Finding the biaxial strain in the (11-20) plane at which AlP (wurtzite) has a given maximum zone-centre phonon frequency without LO shift

Find the biaxial strain in the (11-20) plane for which the maximum zone-centre phonon frequency without LO shift of AlP (wurtzite) equals 429.1 cm⁻¹, within 2.0 cm⁻¹. The calculations use MACE-MPA-0+D3(BJ) and run in MACE. The runs can be done at -3.6, -2.4, -1.2 and 0 %. No other settings are possible.

The first setting is 0 %. The value there is 412.9 cm⁻¹. Since the first run sits at the end of the range and gives a value that is too low, only one direction is open. We try −1.2 %. This gives 423.9 cm⁻¹. We moved in the right direction but fell short. We go on to −3.6 %. The result is 445.4 cm⁻¹. The target lies between the results at −3.6 % and −1.2 %. So the next run is at −2.4 %, between the two. It gives 434.9 cm⁻¹. No setting meets the tolerance. The target 429.1 cm⁻¹ falls between the results for −2.4 % and −1.2 %, which are neighbouring settings. The closer of the two is −1.2 %. It gives 423.9 cm⁻¹. A linear estimate puts the target at about −1.8 %.

We now collect the runs in one table. They appear in the order in which they were made.

```
strain (%)  max. phonon at Γ, no LO shift (cm⁻¹)
0                                          412.9
−1.2                                       423.9
−3.6                                       445.4
−2.4                                       434.9
```